At which biaxial strain in the (001) plane does the band gap of GaAlAs2 (Cm) reach 1.952 eV, within 0.020 eV? I answer this with PBE0@PBE calculations in GPAW. I took crystal structures that had already been relaxed with r2SCAN. You can choose among -1, 0, +1 and +2 %, since these are the settings at which runs can be done.

I start at -1 % and get 2.307 eV. Because the first setting was already the last one available in its direction, a value that is too high leaves me with one side to search. I pick +1 % and obtain 2.106 eV. The linear estimate from the last two runs is about +2.5 %. I use +2 %, the nearest available setting, which gives 1.956 eV. That is close enough to 1.952 eV, and the search ends.